For Li2CdSnS4 (Pmn2_1), the biaxial strain in the (010) plane is varied until the mean nearest-neighbour distance is within 0.002 Å of 2.464 Å. The runs use PBE in GPAW 26.7.0. No runs can be made at settings other than -1.5, 0, +1.5 and +3 %.

A first run at -1.5 % yields 2.433 Å. The value so far is too low. Since stretching a crystal usually moves its atoms apart, the next setting is +1.5 %, which gives 2.453 Å. A straight line through the last two runs reaches the target at about +3.2 %. The nearest available setting is +3 %, which gives 2.464 Å. With this result the target of 2.464 Å is met within the tolerance, after three runs in total.